Search over pressure for a target volume per atom of FeNiPdPt (Pmmm)

It is to be determined at which pressure the volume per atom of FeNiPdPt (Pmmm) is 13.147 Å³, with a tolerance of 0.050 Å³. PBE calculations in VASP 6.6.1 are used for this. Calculations can be carried out only at the following settings: 0, 4, 8 and 16 GPa.

A first run was made at 0 GPa, giving 13.650 Å³. With the value so far being too high, the search is moved towards 8 GPa, because pressure lowers the volume per atom. This run gives 13.145 Å³. The tolerance is met, so the search is ended here.